Target: a minimum direct gap of 5.41 eV, within 0.10 eV, for one of 15 films that contain aluminium. Calculations are done one at a time with r2SCAN in the unnamed code.

The table below gives the mean nearest-neighbour distance of the candidates as found in earlier calculations.

| candidate | crystal structure | film | mean nearest-neighbour distance (Å) |
|---|---|---|---|
| AlGa2AsP2(11-20) | P3m1 | 7.9 Å | 2.348 |
| AlGa4InN6(010) | Cm | 4.9 Å | 1.874 |
| AlInCu2O4(11-20) | P-3m1 | 4.7 Å | 1.852 |
| Sr3Al2O6(101) | I4/mmm | 11.0 Å | 2.022 |
| AlGaSbP(11-20) | R3m | 6.3 Å | 2.426 |
| Al3InSb3As(11-20) | R3m | 13.0 Å | 2.585 |
| Al2GaAs2P(11-20) | P3m1 | 5.9 Å | 2.387 |
| Al2Ga2AsP3(010) | Cm | 3.9 Å | 2.298 |
| Al2O3(100) | C2/m | 17.4 Å | 1.783 |
| Al4SbAsP2(11-20) | R3m | 6.1 Å | 2.392 |
| AlWO4(110) | C2/m | 14.5 Å | 1.870 |
| AlP(10-10) | wurtzite | 6.7 Å | 2.297 |
| AlGa2As3(100) | Imm2 | 6.0 Å | 2.438 |
| NbAlO4(100) | P2_1 | 9.7 Å | 1.861 |
| Al4SiC2(11-20) | – | 7 Å, Si at the surface | 2.029 |

Among films that contain aluminium, a larger mean nearest-neighbour distance mostly goes with a smaller minimum direct gap, according to earlier results. The choice follows this. The first calculation, for AlWO4(110), gives 1.08 eV. The result lies below the target. The next candidate therefore has a smaller mean nearest-neighbour distance: Al2O3(100), at 1.783 Å, which gives 5.47 eV. Close enough to 5.41 eV, so this crystal is the answer. Stopped after two runs.